Target: mean nearest-neighbour distance of 1.9643 Å for Ta2SO4 (C2/m), within 0.0010 Å. Setting to vary: pressure. Calculations with PBEsol in ABINIT. Settings are limited to 0, 1.5, 3 and 6 GPa. Other values cannot be run.

First run at 3 GPa: 1.9495 Å. The result is too low. From physics, pressure usually brings the atoms closer together. So the search goes to 0 GPa. It gives 1.9641 Å. That is within the tolerance. We stop here.